The task: find the uniaxial strain along z that gives BeSe (zinc blende) a pressure of -1.9 GPa, within 0.1 GPa. We use PBEsol in the unnamed plane-wave code. The available runs use -3, -2.5, -2, -1.5, -1, -0.5, +0.5, +1, +1.5, +2, +2.5 and +3 %, and nothing lies in between.

We start at +2 % and obtain -1.5 GPa. The current result is too high. Since stretching a crystal lowers the pressure in it, the next run moves to +3 %, which gives -2.2 GPa. A linear estimate from the last two runs puts the target near +2.57 %. We run the nearest available setting, +2.5 %, and obtain -1.9 GPa. With this value inside the tolerance, no further run is needed.

The next table sums up the runs in the order in which the text describes them.

```
strain (%)  pressure (GPa)
2                     -1.5
3                     -2.2
2.5                   -1.9
```